The goal is a crystal with a basal-plane phonon-limited resistivity at 300 K of 9.7 μΩ cm, within 2.0 μΩ cm, from among 9 crystals of space group P-6m2. Each candidate is computed separately using r2SCAN in the unnamed plane-wave code. Values of the Fermi velocity from earlier calculations are given below for all candidates.

```
candidate  mean Fermi velocity (×10⁵ m/s)
InAu2Sb                               9.7
PtIr3                                 4.3
TaMoC2                                3.8
Zn3Pt                                 8.0
LaAlSi                                4.4
TiTaN2                                3.8
W2SiB                                 3.9
WMoC2                                 5.5
SrCdSi                                4.3
```

In earlier results for crystals of space group P-6m2, the Fermi velocity and the basal-plane phonon-limited resistivity at 300 K mostly move in opposite directions: a higher Fermi velocity comes with a lower basal-plane phonon-limited resistivity at 300 K. The search uses this.

For the first candidate, TiTaN2, the calculated basal-plane phonon-limited resistivity at 300 K is 49.3 μΩ cm. The value lies above the target. Next comes Zn3Pt, which has a higher Fermi velocity, namely 8.0 ×10⁵ m/s, and gives 10.1 μΩ cm. The result matches the target of 9.7 μΩ cm within the tolerance. This crystal is the one looked for.